For K3InCl6 (Fm-3m), we search for the pressure that gives a minimum direct gap of 5.021 eV, within 0.030 eV. Each run uses r2SCAN in VASP 6.6.1. Only 0, 1.5, 3 and 4.5 GPa are available as settings for the runs.

We start at 0 GPa and get 4.397 eV. Our first run sits at an extreme setting, and its value comes out too low. Only settings on one side remain, so we try 3 GPa next, which gives 4.847 eV. A straight line through the last two points meets the target at roughly 4.2 GPa. At 4.5 GPa, the nearest setting, we get 5.037 eV. The result falls within the tolerance, and we stop after three runs.

The following table collects the runs described above in the order in which they were carried out.

| pressure (GPa) | minimum direct gap (eV) |
|---|---|
| 0 | 4.397 |
| 3 | 4.847 |
| 4.5 | 5.037 |